Among 12 crystals of space group R3m, we seek one whose mean nearest-neighbour distance equals 3.09 Å within 0.04 Å. The mean nearest-neighbour distance is computed with PBE in VASP 6.6.1, for a single candidate per run.

The following table gives the known mean atomic mass of the candidates.

\begin{tabular}{lr}
\hline
candidate & mean atomic mass (u) \\
\hline
HgPb4Te4Se & 161.88 \\
GeSnTe2 & 111.63 \\
Ti4VCN4 & 31.04 \\
ScTiCN & 29.71 \\
Al4GaN5 & 24.77 \\
Zn5Sn2SeS6 & 59.69 \\
LaScSb2O6 & 52.34 \\
Al2O3 & 20.39 \\
Si4Ge5Pb & 68.27 \\
Li2MgGe2Sn & 50.36 \\
ScZnTlO4 & 54.10 \\
Fe2Co3Ni2Pt & 75.12 \\
\hline
\end{tabular}

Previous results for crystals of space group R3m suggest a rule we can use here: a higher mean atomic mass mostly comes with a larger mean nearest-neighbour distance. We pick candidates accordingly.

We begin with ScTiCN. Result: 2.18 Å.

We are below the target and go to a higher mean atomic mass: the calculation for GeSnTe2, with a mean atomic mass of 111.63 u, yields 2.98 Å.

Too low. The next candidate should have a higher mean atomic mass, so we take HgPb4Te4Se, whose mean atomic mass is 161.88 u. Result: 3.11 Å.

This value matches the target of 3.09 Å, so the crystal is the one sought, and we stop here.